The longitudinal speed of sound of Li2S (antifluorite) is to be brought to 5.705 km/s (tolerance 0.200 km/s) by varying the share of S replaced by Te. Each run uses PBEsol in VASP 6.6.1. Runs can be set up at 0, 25, 75 and 100 %. Intermediate settings are not possible.

First run at 75 %: 4.309 km/s. With the value too low and only one run so far, the next run is at 25 %. It gives 5.688 km/s. The target was 5.705 km/s, and this result is within tolerance. Done.